Out of 9 crystals of space group P3m1, the aim was to find one with a minimum direct gap of 4.29 eV, allowing 0.20 eV. Candidates were calculated one after another with BLYP+D3 in SIESTA 5.4.2.

From earlier calculations, the volume per atom was available for all candidates, as shown here.

```
candidate   volume per atom (Å³)
MgCd5S6                   25.269
Sr2I3Br                   43.535
Ca2I3Br                   38.905
GaInP2                    24.268
Mg2Zn2SeS3                22.306
Al2InSb3                  32.696
MgZn5S6                   20.559
GaInN2                    14.187
Al3Sb2As                  28.498
```

The choice was guided by earlier results for crystals of space group P3m1: among them, a larger volume per atom mostly came with a larger minimum direct gap.

1. The search started with Al2InSb3. Its minimum direct gap was 0.37 eV.
2. The last value fell short of the target, so Sr2I3Br, with its larger volume per atom of 43.535 Å³, was calculated next, giving 4.17 eV.

This crystal met the target within the tolerance, and the search ended after two runs.